### Adjustment of the biaxial strain in the (0001) plane to reach a chosen strain normal to the plane for GeSn3Se6S2 (P-3m1)

The aim here is to find the biaxial strain in the (0001) plane at which GeSn3Se6S2 (P-3m1) has a strain normal to the plane of −2.749 %, within 0.300 %, using LDA calculations in CP2K. Calculations can be carried out only at -1.6, -0.8, +0.8 and +1.6 %, so any answer is restricted to these settings.

The first run, at −1.6 %, gives 2.303 %. Because a crystal that is stretched in a plane usually gets thinner across it and the current value is too high, the workflow selects +0.8 % as the next setting. It returns −1.528 %. Drawing a straight line through the two most recent points suggests about +1.56 %. The closest setting that can be used is +1.6 %, yielding −2.851 %. As this falls within the tolerance, the search is complete after three runs.